**Selection of crystals of space group I4/mmm by longitudinal speed of sound**

Which of 11 crystals of space group I4/mmm has a longitudinal speed of sound of 5.592 km/s, within 0.040 km/s? The longitudinal speed of sound is calculated for one candidate at a time with MEAM in LAMMPS.

Earlier calculations provide these values of the mean nearest-neighbour distance:

| candidate | mean nearest-neighbour distance (Å) |
|---|---|
| Ni8W | 2.5002 |
| V4Pd5 | 2.7014 |
| CoNi3 | 2.4956 |
| AlPd8 | 2.6691 |
| Fe2Ni | 2.5225 |
| Co4Pd | 2.5170 |
| CoCu2 | 2.5446 |
| FeNi2 | 2.4741 |
| Co2Ni | 2.4944 |
| FeCo2Ni2 | 2.4895 |
| Ni2Pd | 2.5423 |

Within crystals of space group I4/mmm, the longitudinal speed of sound is mostly lower where the mean nearest-neighbour distance is larger. Earlier results show this trend. It guides which candidate comes next. First candidate: V4Pd5, with a longitudinal speed of sound of 5.357 km/s. Below the target. The search turns to AlPd8, whose mean nearest-neighbour distance is 2.6691 Å, a smaller value. Its result is 4.722 km/s. The result for AlPd8 moved away from the target, against the rule of thumb. The mean nearest-neighbour distance is not all that counts. Since the value is too low, I move to Fe2Ni, whose mean nearest-neighbour distance is smaller at 2.5225 Å. The result is 5.604 km/s. This crystal is the match. The search took three runs.